## Search among crystals that contain indium for a given band gap

The question is which of 9 crystals that contain indium reaches a band gap of 1.1 eV, with a tolerance of 0.1 eV. Candidates are calculated individually with LDA in SIESTA. Geometries come from a prior relaxation with r2SCAN.

Known values of mean atomic mass for all candidates are listed here.

| candidate | structure | mean atomic mass (u) |
|---|---|---|
| In4Cu | I4/mmm | 104.57 |
| ScGa2In3N6 | C2 | 51.08 |
| In2AsP | Imm2 | 83.88 |
| Ga3In5Pt4 | P-43m | 130.30 |
| GaIn3Te2Se2 | C2 | 103.42 |
| In2TeSe | R-3m | 109.05 |
| Y2ScInN4 | I-4m2 | 49.20 |
| AlGa2InO6 | Cm | 37.72 |
| Sc4InBN6 | P3m1 | 32.46 |

The candidates are crystals that contain indium. For such crystals that contain indium, earlier results link a higher mean atomic mass with a smaller band gap in most cases. The choice relies on this link. For the first candidate, In2TeSe, the band gap comes out as 0.0 eV. Since the value is below the target, a crystal with a lower mean atomic mass is chosen next. This is Y2ScInN4 (49.20 u), which gives 0.7 eV. To bring the value up, Sc4InBN6 is calculated next, with a lower mean atomic mass of 32.46 u. It yields 1.1 eV. The value falls inside the tolerance. This is the crystal the search was for.